## Adjustment of biaxial strain in the (0001) plane to reach the required density of Ti2CN (R-3m)

For Ti2CN (R-3m), the biaxial strain in the (0001) plane was sought at which the density equalled 5.05 g/cm³ to within 0.01 g/cm³. All runs used PBEsol in VASP. Runs were restricted to 0, +1, +2 and +3 %.

The first run, at +2 %, gave 5.12 g/cm³.

It was known that stretching a crystal usually lowers its density. As the current value was too high, the search moved to +3 %, which gave 5.05 g/cm³. This satisfied the target value, 5.05 g/cm³, within the tolerance. The search was stopped after two runs.